There are 8 films with (001) faces that contain oxygen to choose from. We look for one with an electron affinity of 3.01 eV, within 0.04 eV, calculating one candidate at a time with PBE in GPAW 26.7.0. The calculations start from structures relaxed with another method, PBEsol.

The table below lists the band gap of each candidate, as known from earlier calculations.

| candidate | crystal structure | film | band gap (eV) |
|---|---|---|---|
| TeO2(001) | P4_12_12 | 9.3 Å | 2.3 |
| Zn3W3Se4O8(001) | – | 7 Å, Se at the surface | 0.3 |
| BaLaHfBiO6(001) | – | 9 Å, Bi at the surface | 2.8 |
| RbSO2F(001) | P2_1/m | 20.4 Å | 4.0 |
| ZrO2(001) | I4_1/amd | 10.7 Å | 3.2 |
| MgZnO2(001) | I4_1/amd | 10.6 Å | 1.4 |
| BaLaScHfO6(001) | – | 9 Å, Sc at the surface | 3.6 |
| Li2CO3(001) | C2/c | 11.2 Å | 5.0 |

Among films with (001) faces that contain oxygen, a larger band gap has in earlier results mostly gone together with a smaller electron affinity. The search draws on this tendency.

The first candidate is Li2CO3(001). Its electron affinity comes out as 1.02 eV.

Too low a result points to a crystal with a smaller band gap. The choice is MgZnO2(001), with 1.4 eV. It yields 3.01 eV.

The tolerance is satisfied. The search ends with this crystal.